This search goes through 14 sheets that contain sulfur to find one with an electron affinity of 4.33 eV, within 0.10 eV. The electron affinity is calculated with r2SCAN in GPAW 26.7.0, one candidate at a time.

The table below collects the band gap for all candidates, known from earlier calculations.

| candidate | band gap (eV) |
|---|---|
| Zr3HfTe2Se4S2 | 0.405 |
| Pb8SeS7 | 2.016 |
| HfPtS4 | 1.155 |
| Bi2S2O | 2.288 |
| ZrHf3SeS7 | 1.427 |
| Hf3SnSe2S6 | 0.474 |
| W2MoS6 | 1.714 |
| ZrHfSn2S8 | 1.683 |
| W2Te3S | 1.172 |
| Cr2AsPS8 | 0.854 |
| Hf2TeSe2S | 0.474 |
| Pt2SnTe4S2 | 1.286 |
| PbS | 2.103 |
| Zr3TiS8 | 1.129 |

Among sheets that contain sulfur, those with a larger band gap have mostly shown a smaller electron affinity in earlier results. That rule guides the choice here.

The first candidate is Zr3TiS8, and its electron affinity comes out as 5.53 eV. Because the result is too high, we choose W2MoS6, whose band gap of 1.714 eV is larger. Its result is 4.27 eV. That value is close enough to the target of 4.33 eV, and this crystal is the one the search was after. It took two runs.